I am searching for the thickness of a hydrogen-capped film with (110) faces that brings the minimum direct gap of C (diamond) to 2.763 eV, within 0.030 eV. Each run is a PBEsol calculation in GPAW 26.7.0. My runs have to be done at one of 3.8, 5, 6.3 and 7.5 Å.

At 6.3 Å the result is 2.274 eV. The value is below the target. To find out which way to move, I ran 3.8 Å, which gives 2.760 eV. Good enough: the result is within tolerance, and I made two runs in total.